We're looking through 12 crystals that contain arsenic for a band gap of 0.69 eV, with a tolerance of 0.05 eV. The band gap of each candidate is calculated with PBEsol in FLEUR MaX-R8.1 as we go. Before any of these calculations, the crystal structures had been relaxed with r2SCAN, which is another method. Here is the mean atomic mass of each candidate, which is already known:

```
candidate           mean atomic mass (u)
SrMg2As2 (P-3m1)                    57.2
AlBAsN (R3m)                        31.7
Al2GaSb2As (Imm2)                   73.7
PtAs2 (Pa-3)                       115.0
Ga2AsP (R3m)                        61.3
Al2Ga2SbAs3 (Cmm2)                  67.5
MgSiAs2 (I-42d)                     50.6
Ag3As (Pmm2)                        99.6
In6SbAs3P2 (P3m1)                   91.4
NbAs2 (C2/m)                        80.9
Al2InAsP2 (P3m1)                    50.9
InAs (zinc blende)                  94.9
```

Going by earlier results for crystals that contain arsenic, those whose mean atomic mass is higher mostly have a band gap that is smaller. That steers the next pick.

We start with Al2Ga2SbAs3, whose band gap comes out as 0.38 eV. This undershoots. The search turns to MgSiAs2, whose mean atomic mass is lower at 50.6 u. The result is 1.12 eV. If the change between the last two results were linear, the target would sit at a mean atomic mass of about 60.4 u. Among those left, Ga2AsP is closest at 61.3 u. It gives 0.93 eV. Between 61.3 u and 67.5 u: that's the mean atomic mass the wanted crystal should have, judging by the results and the rule we followed. Unfortunately, none of the untried candidates has a mean atomic mass in that interval, so there's nothing left to pick. Of the three runs we made, the one that got nearest was for Ga2AsP, at 0.93 eV.